Search over biaxial strain in the (110) plane for a target density in BAs (zinc blende)

We run tblite with GFN1-xTB at several values of the biaxial strain in the (110) plane until the density of BAs (zinc blende) lies within 0.01 g/cm³ of 5.36 g/cm³. The setup permits runs at -1, 0, +1 and +2 %. No intermediate or further settings enter the calculation.

We start at +2 % and obtain 5.27 g/cm³. So far the value is too low. We know that stretching a crystal usually lowers its density. The next run therefore uses 0 % and returns 5.45 g/cm³. A straight line through the last two runs reaches the target at about +1.0 %. The nearest available setting is +1 %, and it gives 5.36 g/cm³. This lies within the tolerance, and the search ends after three runs.